Question: at which shear strain between [1-100] and [0001] does the phonon-limited resistivity at 300 K of TaB2 (P6/mmm) reach 10.44 μΩ cm, within 0.10 μΩ cm? Calculations with PBEsol in the unnamed plane-wave code answer it. Runs are available only at 0, +1.8, +3.6 and +5.4 %.

Starting at +3.6 % gives 10.07 μΩ cm. The value is below the target. With one run the direction is not known, so the second run is at +1.8 %. Result: 9.65 μΩ cm. A straight line through the last two runs reaches the target at about +5.2 %. The nearest setting available is +5.4 %. It gives 10.65 μΩ cm. The search ends without a match. +3.6 % and +5.4 % are neighbours, and 10.44 μΩ cm falls between their results. Neither is close enough. Closest: +5.4 % at 10.65 μΩ cm. Linear interpolation puts the target near +4.7 %.

The table below gives every run described above, in order.

| strain (%) | resistivity from phonons at 300 K (μΩ cm) |
|---|---|
| 3.6 | 10.07 |
| 1.8 | 9.65 |
| 5.4 | 10.65 |